## Strain along [1-100] under uniaxial stress as a control on the minimum direct gap of AlGa4In3Se8 (P3m1)

At which strain along [1-100] under uniaxial stress does the minimum direct gap of AlGa4In3Se8 (P3m1) reach 1.199 eV, within 0.010 eV? We answer this with HSE06@PBE calculations in GPAW. The geometries used here come from earlier relaxations with PBE+D3(BJ). Only the settings -1, 0, +1 and +2 % are available for runs.

The search begins at 0 %, with a result of 1.296 eV. Since the value is too high and the direction is unknown, we try -1 %. This gives 1.381 eV. Fitting a straight line to the last two results puts the target near +1.1 %. The run at +1 %, the nearest setting, gives 1.206 eV. This falls within the tolerance. The search is complete after three runs.